For CaVAsO6 (Cm), we search for the biaxial strain in the (001) plane that gives a density of 3.424 g/cm³, within 0.004 g/cm³, using r2SCAN as implemented in VASP. We compute this quantity only at -1, -0.5, 0, +0.5 and +1 %.

At −0.5 %, the calculation yields 3.404 g/cm³. The value so far is too low. Since stretching a crystal usually lowers its density, the next run uses −1 %, which gives 3.425 g/cm³.

This run satisfies the tolerance and completes the search. By interpolation between the runs, the exact target of 3.424 g/cm³ corresponds to about −0.976 %.